Calculations at the LDA level with FLEUR were used to find the thickness of a film with (111) faces for which the density of states near the Fermi level of Nb (bcc) equals 1.301 states/eV per atom to within 0.010 states/eV per atom. All calculations were performed on geometries previously relaxed with PBE. No runs are possible at settings other than 4.8, 6.7, 8.6 and 10.5 Å.

A first run at 8.6 Å gave 1.272 states/eV per atom. As the result fell short of the target and one run does not indicate the direction, a second calculation was performed at 10.5 Å, yielding 1.296 states/eV per atom. This is within the tolerance, and the search was therefore ended.